The aim is to find, among 12 crystals of three elements, one with a density of 5.23 g/cm³, within 0.20 g/cm³. Candidates are calculated one at a time with PET-OMat-S in UPET.

Each candidate's mean atomic mass is known beforehand and shown in the table below.

\begin{tabular}{lrr}
\hline
candidate & structure & mean atomic mass (u) \\
\hline
CuRhO2 & I4\_1/amd & 49.61 \\
Zr2FeNi3 & R-3m & 69.06 \\
In2Ni2Bi & P3m1 & 111.20 \\
Zn4NiCu3 & I4/mmm & 63.86 \\
MnCuO2 & P-1 & 37.62 \\
In2Au2Bi & P3m1 & 166.51 \\
ZrBeSi & P6\_3/mmc & 42.77 \\
Ni3Ru2Si10 & Immm & 43.94 \\
CoRhMo6 & Pm-3 & 92.19 \\
Ti4C3N & Pm-3m & 30.19 \\
Ti2Ni3S2 & R-3m & 47.99 \\
ZrTiO4 & Cmmm & 33.85 \\
\hline
\end{tabular}

The choice is guided by earlier results for crystals of three elements: those with a higher mean atomic mass mostly have a higher density. The search begins with ZrTiO4, which gives 4.73 g/cm³. Too low. Next comes ZrBeSi, whose mean atomic mass is higher at 42.77 u, and it gives 4.85 g/cm³. Using a straight line through the last two results, the target mean atomic mass is about 71.02 u. Among the remaining candidates Zr2FeNi3 is closest, at 69.06 u, and yields 8.14 g/cm³. Drawing a straight line through the last two results points to a mean atomic mass of about 45.81 u. Ni3Ru2Si10, with 43.94 u, is nearest among those left and gives 5.19 g/cm³. This matches the target of 5.23 g/cm³ within the tolerance, and after four runs the crystal sought has been found.